Search for a target density among crystals that contain boron

A crystal with a density of 13.968 g/cm³ within 0.400 g/cm³ is sought among 17 crystals that contain boron. The calculations, performed one candidate at a time, employ MACE-MPA-0 in MACE 0.3.16. The table below lists the previously known mean atomic mass of each candidate.

| candidate | mean atomic mass (u) |
|---|---|
| Ni6Sn2B (P-62m) | 67 |
| ScIn2BN4 (Cm) | 43 |
| Fe2CoPtB2 (Fmm2) | 65 |
| ScBN2 (P4/mmm) | 21 |
| Al6GaBAs8 (P3m1) | 53 |
| FeBC (P-6m2) | 26 |
| FeCoB (Cm) | 42 |
| Hf2Pt3Rh3B2 (P4mm) | 127 |
| AlGaBP3 (Imm2) | 33 |
| B6AsP2N3 (Cm) | 20 |
| VAlB4 (Pmmm) | 20 |
| WB2 (P6_3/mmc) | 68 |
| SmB5P (P4mm) | 34 |
| FePtB (Fmmm) | 87 |
| B6Sb2P3N (P3m1) | 35 |
| Ga2BC2 (I4/mmm) | 35 |
| FeCoB (Fmmm) | 42 |

As earlier results for crystals that contain boron show, candidates whose mean atomic mass is higher usually have a density that is higher as well. The search is steered by this trend.

For the first candidate, FeCoB (Cm), the calculation yields 7.872 g/cm³. The result being too low, the search proceeds to FePtB, whose mean atomic mass of 87 u is higher. It returns 13.384 g/cm³. This result is too low, so a crystal with a higher mean atomic mass is chosen next: Hf2Pt3Rh3B2, with a mean atomic mass of 127 u. It gives 14.125 g/cm³. With this result, the desired crystal has been found after three runs in total.